### Selecting from crystals that contain antimony by effective hole mass

Sought is the one among 11 crystals that contain antimony whose effective hole mass equals 0.831 mₑ within 0.060 mₑ. Each candidate is calculated in turn with LDA using CP2K. Before these calculations, all structures had been relaxed with r2SCAN. Listed below is the band gap for each candidate, as found in earlier calculations.

```
candidate,band gap (eV)
Al3GaSb4 (Cc),0.674
Al6Sb3As2P (Cm),0.566
Ag10SbPS8 (Cm),0.561
ScSbO3 (R3m),3.240
Al8SbAs7 (Pm),1.163
Al6Sb5P (Pmm2),0.636
Na3SbSeS3 (R3m),1.575
Al7Sb3As4 (R3m),0.466
Mg2Sb2O7 (C2/m),2.137
GaAlSb2 (Cm),0.314
Al5SbAs3P (Cm),0.881
```

Among crystals that contain antimony, a larger band gap has mostly gone with a larger effective hole mass in earlier results, and the search uses this as a guide. First comes Al6Sb5P, whose effective hole mass comes out as 0.283 mₑ. With the value below the target, Al8SbAs7 is tried next for its larger band gap of 1.163 eV. The result is 0.281 mₑ. With Al8SbAs7, the result moved away from the target, so factors other than the band gap play a part. The search goes on. The next candidate, Na3SbSeS3, has a larger band gap (1.575 eV), as the last result was too low. It gives 0.875 mₑ. This is the crystal that was looked for, and the search ends here.